Finding the pressure that gives CaTiO3 (cubic perovskite) its wanted mean nearest-neighbour distance

This search asks at which pressure CaTiO3 (cubic perovskite) reaches a mean nearest-neighbour distance of 2.1036 Å, within 0.0010 Å. VASP 6.6.1 with LAK supplies the values. The available runs use 0, 1.5, 3 and 6 GPa, and nothing lies in between.

We start at 3 GPa and obtain 2.0925 Å.
The current result is too low. Since pressure usually brings the atoms closer together, the next run moves to 0 GPa, which gives 2.1030 Å.
With 2.1030 Å at 0 GPa, the result lies close enough to 2.1036 Å, and the search ends after two runs.